Target: a band gap of 5.84 eV for LiCl (rock salt), within 0.01 eV. Variable: thickness of a film with (001) faces. Method: PBEsol in Quantum ESPRESSO. For this search, runs are limited to 7.7, 10.3, 12.9 and 15.4 Å.

The search starts at 15.4 Å, which gives 5.95 eV. Because the starting setting lies at the edge of the range and its result is too high, the remaining settings all lie on one side. Of these, 12.9 Å is run next and yields 5.93 eV. The direction was right, the step too short. A run at 10.3 Å gives 5.92 eV. The last step moved the value in the right direction but not far enough. The next run goes further, to 7.7 Å, and gives 5.84 eV. The value is within the tolerance. The search ends.